Progress on a search of crystals of space group Pa-3 by Debye temperature

Which of the 8 crystals of space group Pa-3 reaches a Debye temperature of 155 K, within 20 K? We answer this by calculating candidates one at a time with SevenNet-0 in SevenNet 0.13.0. The table below lists the mean nearest-neighbour distance of each candidate, taken from earlier calculations.

| candidate | mean nearest-neighbour distance (Å) |
|---|---|
| PdAs2 | 2.48 |
| RuO2 | 2.01 |
| PtAs2 | 2.48 |
| PdTe2 | 2.77 |
| PdSe2 | 2.54 |
| TiO2 | 1.99 |
| IrO2 | 2.02 |
| NiAs2 | 2.40 |

We let earlier results guide the search. For crystals of space group Pa-3, those with a larger mean nearest-neighbour distance have mostly shown a lower Debye temperature.

A first run for PdTe2 yields 106 K.

The target lies higher, so we went to a crystal with a smaller mean nearest-neighbour distance: PdSe2, at 2.54 Å, which gives 108 K.

Since the value is too low, we picked PdAs2, which has a smaller mean nearest-neighbour distance of 2.48 Å. The result is 168 K.

With this value inside the tolerance, the search is complete and this crystal is the answer.